Which of 10 crystals of three elements has an electronic permittivity of 2.2 within 0.2? To answer this, candidates were calculated one after another using PBE as implemented in Quantum ESPRESSO. Structural relaxation had been carried out with PBEsol before the present calculations.

For reference, the values of minimum direct gap obtained in earlier calculations are summarised below for all candidates.

| candidate | structure | minimum direct gap (eV) |
|---|---|---|
| KMgF3 | cubic perovskite | 7.7 |
| Be4TeO7 | F-43m | 1.5 |
| Mg3PCl3 | Pm-3m | 2.4 |
| HfPtSi | half-Heusler | 2.2 |
| NbCu3Se4 | P-43m | 1.8 |
| RbNbO3 | Amm2 | 3.0 |
| TiSiO4 | F-43m | 4.4 |
| YInN2 | R-3m | 2.0 |
| BaTiO3 | cubic perovskite | 2.0 |
| KTaO3 | cubic perovskite | 2.8 |

Earlier results for crystals of three elements show that those with a larger minimum direct gap mostly have a lower electronic permittivity, and this trend was used to guide the choice of candidates. Starting with TiSiO4, the calculated electronic permittivity is 2.6. Being above the target, this result points to a larger minimum direct gap. KMgF3, with 7.7 eV, was therefore calculated next and gives 2.1. This crystal is therefore the one sought, and the search ends here.